Calculations with PBEsol, run in GPAW, were set up to find the pressure at which the lattice parameter a of K4CdAs2 (R-3m) reached 5.39 Å, give or take 0.02 Å. Only a fixed set of settings was available for the simulations: 0, 2, 4 and 6 GPa.

A first calculation at 0 GPa yielded 5.73 Å. With the current value too high, the search drew on a basic fact: pressure usually shortens the lattice parameters. Following it, the next run was made at 4 GPa and gave 5.39 Å. That settled it. The result lay within the tolerance, and two runs had been enough.